### The strain along [11-20] under uniaxial stress at which Mg2Zn2CdO5 (R3m) reaches the wanted volume per atom

In this part we want to find the strain along [11-20] under uniaxial stress at which the volume per atom of Mg2Zn2CdO5 (R3m) reaches 13.23 Å³, within 0.01 Å³. To answer this we ran calculations with PBE in VASP 6.6.1. The runs were limited to -2, -1, 0, +1 and +2 %, so no other settings were available to us.

At 0 %, the result is 13.15 Å³. Our current value is too low. From physics we expect that stretching a crystal usually gives it more volume. Following that, we chose +1 %, and it gave 13.19 Å³. A straight line through the last two runs reaches the target at about +2.0 %. The nearest setting we can use is +2 %, and it gives 13.23 Å³. That lies within the tolerance of the target, so no more runs are needed.